### Reaching a chosen density in ZrW2MoN4 (P3m1) by adjusting strain along [11-20] under uniaxial stress

At which strain along [11-20] under uniaxial stress does the density of ZrW2MoN4 (P3m1) reach 12.15 g/cm³, within 0.01 g/cm³? To answer this, calculations with PET-OMAD-S in UPET 0.3.1 are run at several settings. The settings available for the runs are limited to 0, +1, +2 and +3 %.

We begin at 0 %, where the calculation yields 12.22 g/cm³. The result up to this point is too high. It is known that stretching a crystal usually lowers its density, so the setting has to be shifted accordingly, and with +1 % the calculation gives 12.15 g/cm³. The result is close enough to the target value of 12.15 g/cm³ to fall within the tolerance, and the search is complete after two runs.